**Selecting a crystal from crystals of two elements by its volume per atom**

In this protocol the volume per atom of 9 crystals of two elements is calculated one crystal after the other with PBE in VASP until one of them reaches 33.9 Å³ within 0.7 Å³. The following table lists the mean atomic mass of each candidate, which is already known.

| candidate | mean atomic mass (u) |
|---|---|
| Os3Bi (I4/mmm) | 195 |
| BeI (zinc blende) | 68 |
| Bi2Se3 (Cmmm) | 131 |
| Sr3Pt (Cu3Au type) | 114 |
| B3As5 (Cm) | 51 |
| AlO (P-3m1) | 21 |
| AlNi (R-3m) | 43 |
| GaSb (WC type) | 96 |
| P2Te (antifluorite) | 63 |

Earlier results for crystals of two elements show that those with a higher mean atomic mass mostly also have a larger volume per atom, and this guides the choice of the next candidate.

The calculation for BeI, the first candidate, yields 27.4 Å³. Since the result lies below the target, we turn to a crystal with a higher mean atomic mass, namely Sr3Pt at 114 u. It gives 34.1 Å³. This lies within the tolerance around the target of 33.9 Å³, so this crystal is the one sought, found after two runs.